The goal is to find the strain along [010] under uniaxial stress at which the minimum direct gap of HfSnO4 (Cmmm) comes to 2.386 eV, give or take 0.006 eV. The tool for this is PBE, run in ABINIT. These calculations start from structures relaxed with PBEsol. The calculations could be run only at -2, -1, 0, +1 and +2 %.

A first run at +1 % returns 2.375 eV.

This falls short of the target. With only one run, the right direction is unknown. A second run at -1 % gives 2.431 eV.

The target lies between the results at -1 % and +1 %. So the next run is at 0 %, between the two. It gives 2.405 eV.

Here the search comes up empty. The target of 2.386 eV falls between the results of the neighbouring settings 0 % and +1 %. Neither one is close enough. +1 % comes nearest, with 2.375 eV. Interpolating in a straight line suggests the target would be reached at about +0.6 %.